The aim is to find the pressure that brings the volume per atom of CrCd2O4 (I4/mmm) to 11.031 Å³, to within 0.050 Å³. Calculations use PBE in VASP. Any run has to use one of 0, 5, 10 and 15 GPa.

Starting at 0 GPa, the calculation yields 11.926 Å³. So far the result is too high. Given that pressure lowers the volume per atom, 10 GPa is the natural next step, and it gives 11.267 Å³.

A straight line through the last two runs reaches the target at about 13.6 GPa. The nearest available setting is 15 GPa, which gives 10.998 Å³. This lies within the tolerance of the target, so the search ends after three runs.